The question is which of the 8 crystals with the Heusler structure reaches a density of states near the Fermi level of 0.651 states/eV per atom within 0.008 states/eV per atom. Each candidate gets its own calculation with TPSS in VASP. The structures were not relaxed with the method used here. They were relaxed with r2SCAN first.

Known beforehand is the mean atomic mass of every candidate:

```
candidate  mean atomic mass (u)
InCuPd2                    97.8
CoCu2Sn                    76.2
Cu2PdSn                    88.1
CuPd2Sn                    98.8
Cu2AgSn                    88.4
AlCuPd2                    75.8
CuPd2Ge                    87.3
Cu2AuSn                   110.7
```

Earlier results for crystals with the Heusler structure show that a higher mean atomic mass mostly goes with a lower density of states near the Fermi level. This guides the choice among the candidates. The first calculation, for Cu2AuSn, gives 0.260 states/eV per atom. The result is below the target, so a crystal with a lower mean atomic mass comes next. This is CoCu2Sn, with 76.2 u. Its result is 0.655 states/eV per atom. This crystal meets the target of 0.651 states/eV per atom. The search stops here.